Locating the wanted formation energy among crystals that contain tungsten

Task: find which of 14 crystals that contain tungsten has a formation energy of -0.420 eV/atom, within 0.040 eV/atom. The formation energy is calculated for one candidate at a time with HSE06 in the unnamed plane-wave code.

Known mean atomic mass for all candidates:

| candidate | structure | mean atomic mass (u) |
|---|---|---|
| WMoSiGe3 | Amm2 | 87.6 |
| WMo3 | Immm | 117.9 |
| AlWS4 | Cmmm | 56.5 |
| TiWSi2Ge2 | F222 | 72.2 |
| NbWMo2 | P4/mmm | 117.2 |
| W2Si3Ge | Amm2 | 87.4 |
| WMoN2 | P3m1 | 77.0 |
| SrW2O6 | C2/m | 61.3 |
| V3WSi2 | Fmm2 | 65.5 |
| CaWS4 | I4_1/a | 58.7 |
| W4Si3Ge5 | Imm2 | 98.6 |
| TiAlWC | P-3m1 | 67.7 |
| V2FeW | Heusler | 85.4 |
| W5Mo3 | P4/mmm | 150.9 |

In earlier results on crystals that contain tungsten, mean atomic masses and formation energies mostly rise together, a higher mean atomic mass going with a higher formation energy. The search relies on this. NbWMo2 comes first and gives -0.112 eV/atom. Too high. A candidate with a lower mean atomic mass is next, W4Si3Ge5 (98.6 u), which gives -0.083 eV/atom. The step to W4Si3Ge5 led away from the target, which shows that mean atomic mass is only a rough guide. The search proceeds. Next, with a lower mean atomic mass: V2FeW (85.4 u), giving 0.219 eV/atom. For V2FeW, the result moved the wrong way despite its mean atomic mass, so the rule of thumb is not exact. The search goes on. To lower the result, CaWS4 is tried, with a lower mean atomic mass of 58.7 u. It gives -0.939 eV/atom. The last two results give a linear estimate of about 70.7 u for the mean atomic mass, so TiWSi2Ge2, at 72.2 u, is next. It gives -0.273 eV/atom. A straight line through the last two results puts the target at a mean atomic mass of about 69.2 u. Of the remaining candidates, TiAlWC comes nearest (67.7 u) and gives -0.459 eV/atom. This crystal is the match, found after six runs.